# Finding the biaxial strain in the (0001) plane that gives Si5SnC6 (P3m1) a set minimum direct gap

We want to find the biaxial strain in the (0001) plane at which the minimum direct gap of Si5SnC6 (P3m1) reaches 2.46 eV, within 0.01 eV. We answer this with calculations using PBE in VASP 6.6.1. Only the following settings are possible for the runs: 0, +0.75, +1.5 and +2.25 %.

The first result, at 0 %, is 2.43 eV. The search started at one end of the range, and the result was too low. That leaves only the settings on one side. I chose +1.5 % for the next run. The result was 2.50 eV. The last two runs give a linear estimate of about +0.64 %. The nearest available setting is +0.75 %. It gives 2.47 eV. So the target of 2.46 eV is met within the tolerance. It took three runs.